We search for the pressure at which the Debye temperature of RbF (rock salt) equals 239 K within 1 K, using PBEsol in Quantum ESPRESSO. Runs can only be done at 0, 1, 2 and 3 GPa. Nothing in between is available.

The search begins at 1 GPa, with a result of 233 K. With the value too low and no trend from one run, the next calculation at 3 GPa gives 239 K. The target of 239 K is met within the tolerance, and the search finishes after two runs.